Question: at which biaxial strain in the (0001) plane does the density of WMoSe2S2 (P-6m2) reach 7.409 g/cm³, within 0.020 g/cm³? Answered by calculations with MACE-MPA-0+D3(BJ) in MACE 0.3.16. Runs can be made only at -4.5, -3, -1.5 and 0 %.

Starting at 0 %: 7.251 g/cm³. The value is too low. Given that stretching a crystal usually lowers its density, the appropriate next setting is -1.5 %. The run with -1.5 % gives 7.403 g/cm³. The result lies within the tolerance around the target 7.409 g/cm³. The search stops after two runs.